**Searching crystals that contain gallium for a given band gap**

The question now is which of 12 crystals that contain gallium has a band gap of 1.28 eV, to within 0.10 eV. I calculate the band gap with LDA in CP2K 2026.2, one candidate at a time. Before these calculations, the structures had been relaxed with another method, namely PBEsol. The table below lists the mean atomic mass of each candidate, which is already known.

| candidate | structure | mean atomic mass (u) |
|---|---|---|
| Ga2In2BiP3 | Cm | 83.9 |
| Y2GaInN4 | P4/mmm | 52.3 |
| YSc5GaN7 | Cm | 34.4 |
| Al2Ga4In6As9N3 | P3m1 | 72.4 |
| ScGaO3 | C2/c | 32.5 |
| Ga4InSb2As3 | Cm | 86.2 |
| Sc3GaIn2N6 | Cm | 43.2 |
| LaSc5GaN7 | Cm | 38.0 |
| ScAl3Ga2N6 | P3m1 | 29.1 |
| Sc2Al2GaSb5 | Cc | 82.2 |
| LaGa6 | P4/nbm | 79.6 |
| GaBP2 | P3m1 | 35.6 |

Earlier results for crystals that contain gallium show that those with a higher mean atomic mass mostly have a smaller band gap. I use this to guide my choice.

1. I start with Y2GaInN4, whose band gap comes out at 0.00 eV.
2. Too low, then. I move to ScAl3Ga2N6, whose mean atomic mass is lower at 29.1 u, and get 2.72 eV.
3. From a linear estimate based on the last two results, the target should lie near a mean atomic mass of 41.4 u. The closest remaining candidate is Sc3GaIn2N6 (43.2 u). It gives 2.00 eV.

I was aiming for 1.28 eV. By the guiding rule and what I have computed, the mean atomic mass of the crystal I am after should lie between 43.2 u and 52.3 u. None of the remaining candidates sits in that interval, so I end the search. The closest was Sc3GaIn2N6, at 2.00 eV.